At what shear strain between [001] and [110] does the minimum direct gap of Cd4Te3Se (P-43m) reach 0.389 eV, within 0.006 eV? This is determined by calculations with LDA in PySCF. The crystal structures had been relaxed beforehand with a different method, PBEsol. Runs may be made at 0, +1.8, +3.6 and +5.4 %. No other settings are possible.

The search begins at 0 %, with a result of 0.431 eV. Since the first run was made at an extreme setting and returned a value that was too high, the search can continue in one direction only. The next run used +1.8 % and gave 0.387 eV. This value meets the tolerance, and no further runs are needed.